Which of 15 crystals that contain nitrogen has a minimum direct gap of 0.6 eV, within 0.1 eV? The minimum direct gap is calculated for one candidate at a time, with r2SCAN+D3(BJ) in GPAW. The geometries used here were relaxed with another method, PBE.

For every candidate, the mean atomic mass is already available:

\begin{tabular}{lrr}
\hline
candidate & structure & mean atomic mass (u) \\
\hline
GaN & NiAs type & 42 \\
Al2Ga3InN6 & P3m1 & 38 \\
Si3N4 & Fd-3m & 20 \\
SiGeN2O & P2\_1 & 29 \\
Al2GaP2N & I-4m2 & 33 \\
Si3N4 & P6\_3/m & 20 \\
GaN & wurtzite & 42 \\
ZnSiN2 & Pna2\_1 & 30 \\
Ge3N4 & P6\_3/m & 39 \\
GaN & rock salt & 42 \\
Ga3AlN4 & Cm & 37 \\
AlIn5N6 & P3m1 & 57 \\
GaInN2 & Pmn2\_1 & 53 \\
MgSnN2 & P-4m2 & 43 \\
Ga3AlN4 & P-43m & 37 \\
\hline
\end{tabular}

Earlier results for crystals that contain nitrogen show that a higher mean atomic mass mostly goes with a smaller minimum direct gap. We use this to choose. Start with Ga3AlN4 (Cm). The result is 2.6 eV. Too high. Next is AlIn5N6, whose mean atomic mass is higher (57 u). The result is 0.3 eV. A straight line through the last two results puts the target at a mean atomic mass of about 54 u. Of those left, GaInN2 comes nearest, with 53 u. It gives 0.7 eV. This crystal fits. The search stops here.